Goal: among 13 crystals of space group P-6m2, find one with a band gap of 2.326 eV within 0.200 eV. Each candidate is calculated in turn with HSE06 using VASP. All crystal structures had been relaxed with PBEsol before these calculations.

For guidance, the known mean atomic mass of each candidate appears in the following table.

| candidate | mean atomic mass (u) |
|---|---|
| Mg2PCl | 28.8 |
| KLaF4 | 42.3 |
| SiGe | 50.4 |
| BaLa3As3S | 101.4 |
| LuY2ScO6 | 49.4 |
| Ta4NbP5 | 97.2 |
| Nb2MoN3 | 54.0 |
| Sc2AlGaO6 | 28.3 |
| LuSc2AlO6 | 38.8 |
| ScAlBi2O6 | 58.6 |
| InBiS2 | 97.0 |
| MgZnPF | 34.9 |
| Zr2SO | 57.6 |

Among crystals of space group P-6m2, earlier results show that a higher mean atomic mass mostly goes with a smaller band gap, and the choice follows this.

1. A first calculation, for BaLa3As3S, returns 1.227 eV.
2. Since the result falls short of the target, Ta4NbP5 follows, with a lower mean atomic mass of 97.2 u, and yields 0.000 eV.
3. Contrary to the rule of thumb, Ta4NbP5 takes the result away from the target, showing that mean atomic mass is not the whole story. Searching continues. Since the result falls short of the target, ScAlBi2O6 follows, with a lower mean atomic mass of 58.6 u, and yields 2.275 eV.

With a result matching 2.326 eV, this crystal is the one looked for. It took three runs.